We want to find the share of Li replaced by Na at which Cs2Li2SiO4 (P-1) has a mean nearest-neighbour distance of 2.0316 Å, within 0.0020 Å. The runs are done with MACE-MPA-0, using MACE. It is worth stating the constraint explicitly: the only settings available for runs are 0, 25, 50, 75 and 100 %.

The first run, at 75 %, gives 2.0800 Å. The value is above the target. With a single point the direction is not yet known, so a second run follows at 100 %. It gives 2.0900 Å. We moved further from the target with that step. At 50 %, on the opposite side, the result is 2.0744 Å. The last step went the right way but not far enough, so we go on to 25 %. This gives 2.0312 Å. With this the target of 2.0316 Å is reached within the tolerance, and the search ends after four runs. Between the runs, by interpolation, precisely 2.0316 Å corresponds to about 25.2 %.